## Biaxial strain in the (0001) plane as a control parameter for the density of MgHgS2 (R3m)

For MgHgS2 (R3m), the biaxial strain in the (0001) plane required to bring the density to 4.95 g/cm³, within 0.01 g/cm³, was established by a series of vdW-DF-cx calculations with SIESTA. Runs can be performed only at the settings -3, -1.5, 0, +1.5 and +3 %, and no intermediate values are accessible.

The first calculation, performed at 0 %, yielded 4.88 g/cm³.

The value obtained so far was too low. Since stretching a crystal usually lowers its density, the search moved to -1.5 %, which gave 4.95 g/cm³. This result agrees with the target within the tolerance, so that no further runs were required.